### Biaxial strain in the (0001) plane and the strain normal to the plane of CaZn2P2 (P-3m1)

The aim is to find the biaxial strain in the (0001) plane at which CaZn2P2 (P-3m1) has a strain normal to the plane of -1.050 % within 0.100 %, using PET-MAD-S 1.6 calculations in UPET 0.3.1. Runs are available only at -2, -1, +1 and +2 %.

Run 1 at -1 %: 0.550 %. The current value is too high, and a crystal that is stretched in a plane usually gets thinner across it. This points to +2 % as the next setting. It gives -1.076 %. The result matches the target of -1.050 % within the tolerance, so the search stops after two runs.